The task: among 11 crystals of 5 elements, find one with an effective electron mass of 0.73 mₑ, within 0.02 mₑ. Each candidate is calculated in turn with PBEsol in GPAW. The structures were relaxed beforehand with PBE, a different method. The band gap of every candidate is known from earlier calculations. Here they are.

```
candidate               band gap (eV)
BaSrHfTiO6 (F-43m)              2.392
NaCu2AuHg2I8 (F222)             0.514
Sc2BiSbTe4Se2 (Pm)              0.367
ScAl4GaIn2N8 (Cm)               1.874
SrHfTiPbO6 (Pmmm)               2.243
HfSiGe2N4O2 (P1)                2.754
Ba2SrHf4SnO12 (I4/mmm)          3.385
ScBiSb2Te4Se2 (Pm)              0.705
NaTeH6O6F (R3)                  3.545
HfSi3GeSnN8 (Pm)                1.949
BaCaYTaO6 (F-43m)               3.301
```

The choice is guided by earlier results. In crystals of 5 elements, a larger band gap mostly comes with a larger effective electron mass.

Candidate one is Sc2BiSbTe4Se2. Its calculated effective electron mass is 0.39 mₑ. This falls short. A larger band gap should help, so HfSi3GeSnN8 is tried. Its band gap is 1.949 eV, its result 0.37 mₑ. This goes against the rule of thumb. HfSi3GeSnN8 moved the result away from the target. Other factors matter besides band gap. The search continues. Because the result is too low, a candidate with a larger band gap followed, namely NaTeH6O6F with 3.545 eV. The calculated value is 0.73 mₑ. This is within the tolerance. It is the crystal we were looking for.